# Searching crystals with the wurtzite structure for a target band gap

Among 9 crystals with the wurtzite structure, we look for one with a band gap of 2.471 eV ± 0.090 eV. Candidates are calculated one by one with HSE06 in the unnamed code. All structures were taken from an earlier relaxation with r2SCAN. The mean atomic mass of each candidate is already known:

| candidate | mean atomic mass (u) |
|---|---|
| InN | 64 |
| InSb | 118 |
| InBi | 162 |
| GaSb | 96 |
| ZnS | 49 |
| ZnTe | 96 |
| InAs | 95 |
| ZnSe | 72 |
| GaAs | 72 |

Among crystals with the wurtzite structure, a higher mean atomic mass has mostly gone with a smaller band gap in earlier results, and the search uses this.

The first calculation, for InSb, gives a band gap of 0.260 eV. This is too low, so the next candidate has a lower mean atomic mass: ZnS, at 49 u. It gives 3.444 eV. This is too high, so the next candidate has a higher mean atomic mass: ZnSe, at 72 u. It gives 2.463 eV. That matches the target of 2.471 eV, and the search among the crystals stops here.